We calculate the minimum direct gap of 12 crystals that contain indium with r2SCAN+rVV10 in VASP, one candidate at a time, until one comes within 0.10 eV of 0.71 eV. The structures used here were relaxed beforehand with r2SCAN.

To guide the choice, here is the known mean atomic mass of each candidate.

```
candidate,structure,mean atomic mass (u)
Al4InSb5,R3m,83
Sc2InN3,P-3m1,41
LuInN2,I4_1/amd,79
NaInS2,I-42d,50
Sc2AlInN4,Cm,36
In4B2Sb3As3,C2,89
Cs3RbLi2In2F12,R3m,48
LiInO2,I4_1/amd,38
CaInBr3,Pnma,79
AlIn3Sb4,P3m1,107
AlGaIn2S6,P1,52
Ga2In2Te3Se,Fmm2,104
```

Previous results for crystals that contain indium show minimum direct gap mostly decreasing as mean atomic mass increases, so the candidates are chosen with that in mind. Our first calculation is for NaInS2, with a result of 2.49 eV. That is too high, so we move to a crystal with a higher mean atomic mass: LuInN2, at 79 u. It gives 1.53 eV. Going by a straight line through the last two points, the target should sit at a mean atomic mass of about 104 u. The best match still available is Ga2In2Te3Se, with 104 u. Its result is 0.69 eV. Since the value is within the tolerance, this is the crystal the search was meant to find.